**ZrHfSi2O8 (I-4m2): setting volume per atom by biaxial strain in the (001) plane**

Target for ZrHfSi2O8 (I-4m2): volume per atom of 11.135 Å³, tolerance 0.040 Å³. The setting varied is biaxial strain in the (001) plane. Calculations use PBEsol in GPAW. The grid of settings is fixed at 0, +1.5, +3 and +4.5 %, so every run has to use one of these.

The starting run, at 0 %, yields 10.890 Å³.

Current result: too low. Because stretching a crystal usually gives it more volume, +1.5 % is the setting to try next. The run gives 11.119 Å³.

This is within tolerance of the target, so the search ends.